Among 10 crystals that contain oxygen, we want one with a minimum direct gap of 2.4 eV, accepting a deviation of up to 0.1 eV. The candidates are run one by one with HLE17 in VASP. Before these calculations, the structures had already been relaxed with HSE06.

The mean atomic mass is already known for each candidate and is listed in the table below.

| candidate | structure | mean atomic mass (u) |
|---|---|---|
| InCuO2 | R-3m | 52.59 |
| LaAuO2 | Pnnm | 91.97 |
| TaNO | P2_1/c | 70.32 |
| Ag2MoO4 | spinel | 53.67 |
| In2O3 | R-3c | 55.53 |
| SnO2 | rutile | 50.24 |
| LaAlO3 | cubic perovskite | 42.78 |
| GeO2 | I-42d | 34.88 |
| K2MoO4 | spinel | 34.02 |
| Sr2HfTiO6 | P4/mmm | 49.76 |

Among crystals that contain oxygen, a higher mean atomic mass has mostly gone together with a smaller minimum direct gap in earlier results. That trend helps decide which candidate to try next.

1. We started with GeO2, which gives 4.8 eV.
2. That is too high, so the next candidate should have a higher mean atomic mass. We chose TaNO, whose mean atomic mass is 70.32 u, and it gives 2.4 eV.

This is within the tolerance, so this crystal is the one sought.